# Selecting from films with (100) faces that contain arsenic by ionisation energy

This brief records a search among 12 films with (100) faces that contain arsenic for an ionisation energy of 5.26 eV (tolerance 0.03 eV). Each candidate is calculated in turn with GPAW at the PBEsol level.

Previous calculations give the following band gaps for the candidates.

```json
[
  {"candidate": "GaIn2SbAs2(100)", "crystal structure": "Imm2", "film": "8.6 Å", "band gap (eV)": 0.95},
  {"candidate": "MgAs2O6(100)", "crystal structure": "P4_2/mnm", "film": "6.7 Å", "band gap (eV)": 2.17},
  {"candidate": "Sr2Zn2SbAsF2(100)", "crystal structure": "–", "film": "8 Å, Sb at the surface", "band gap (eV)": 0.54},
  {"candidate": "Ga5Sb4As(100)", "crystal structure": "I-4", "film": "19.0 Å", "band gap (eV)": 0.65},
  {"candidate": "Al2AsP(100)", "crystal structure": "Pmn2_1", "film": "9.9 Å", "band gap (eV)": 0.80},
  {"candidate": "In3AsP2(100)", "crystal structure": "I-4m2", "film": "6.3 Å", "band gap (eV)": 0.41},
  {"candidate": "Al4GaAs5(100)", "crystal structure": "Imm2", "film": "4.0 Å", "band gap (eV)": 1.83},
  {"candidate": "AlGa2As2P(100)", "crystal structure": "I-4m2", "film": "4.0 Å", "band gap (eV)": 1.72},
  {"candidate": "Ga2AsCl(100)", "crystal structure": "Pmn2_1", "film": "8.0 Å", "band gap (eV)": 1.23},
  {"candidate": "Al2GaAs3(100)", "crystal structure": "Imm2", "film": "8.0 Å", "band gap (eV)": 1.02},
  {"candidate": "Ga3In2As5(100)", "crystal structure": "C2", "film": "13.8 Å", "band gap (eV)": 0.83},
  {"candidate": "AlIn2As3(100)", "crystal structure": "I-4m2", "film": "10.5 Å", "band gap (eV)": 0.68}
]
```

The selection is guided by a trend seen in earlier results for films with (100) faces that contain arsenic: those with a larger band gap tend to have a higher ionisation energy.

1. The first candidate is Ga2AsCl(100), with an ionisation energy of 5.31 eV.
2. Being too high, the last result points to a smaller band gap. Al2GaAs3(100), with 1.02 eV, is calculated next and gives 5.27 eV.

This is the crystal that was sought, and the search ends here.